I was looking for one among 15 crystals that contain antimony with a volume per atom of 17.58 Å³, to within 0.80 Å³. Each candidate was calculated in turn in the unnamed plane-wave code using PBE.

The mean atomic mass of each candidate was already known and is listed below.

```
candidate                   mean atomic mass (u)
CaSb3 (P6/mmm)                            101.34
Sb2P3H (P-4m2)                             56.24
Al2InSb3 (P3m1)                            89.01
InSb2 (Cmcm)                              119.45
SbP5 (P6/mmm)                              46.10
Al3BSb4 (P-43m)                            72.35
Li7Sb (R-3m)                               21.29
ScSbTe3 (cubic perovskite)                109.90
Mn2SbN3 (R-3m)                             45.61
GaSb5P (F-43m)                            101.36
Sb2Te3O2 (P-4m2)                           94.05
SbSe3 (I4/mmm)                             89.67
ZnSb2O (P6/mmm)                            81.22
Au3SbS3 (Amm2)                            115.55
KSb2O5 (P6/mmm)                            45.33
```

Earlier results for crystals that contain antimony showed that those with a higher mean atomic mass mostly had a larger volume per atom, so I used that to guide the choice. The first candidate was Mn2SbN3, and its volume per atom came out as 14.21 Å³. That was too low, so I took a crystal with a higher mean atomic mass next: Sb2P3H, with a mean atomic mass of 56.24 u. It gave 24.84 Å³. Joining the last two results with a straight line gave about 48.98 u for the mean atomic mass needed. I picked SbP5 (46.10 u), the nearest one left, and got 17.59 Å³. Since that was close enough to 17.58 Å³, this crystal was the one sought.